The task is to find out at which pressure the lattice parameter a of TiWO5 (Pmn2_1) equals 3.7418 Å, within 0.0040 Å, using calculations with PET-MAD-S 1.6 in UPET. We can only run the calculations at the following settings: 0, 5, 10 and 15 GPa. Values in between are not available.

We start at 0 GPa and get 3.7715 Å. The value so far is too high. Since pressure usually shortens the lattice parameters, the next run uses 5 GPa, and it gives 3.7432 Å. We have hit the target of 3.7418 Å closely enough, so no more runs are needed. In total the search took two runs.